For Si2GeO6 (C222), the strain along [010] under uniaxial stress giving a volume per atom of 14.79 Å³ within 0.01 Å³ is sought through PBEsol calculations in Quantum ESPRESSO. We considered exclusively the values 0, +1, +2 and +3 %.

The first run, at 0 %, gives 14.65 Å³.
Because stretching a crystal usually gives it more volume, a result that is too low points to +2 % as the next setting. This run gives 14.74 Å³.
The linear estimate from the last two runs is about +3.1 %. At +3 %, nearest to it, the result is 14.79 Å³.
This lies within the tolerance of the target, so the search ends after three runs.

Below, the runs appear in the order in which they were made.

```
strain (%)  volume per atom (Å³)
0                          14.65
2                          14.74
3                          14.79
```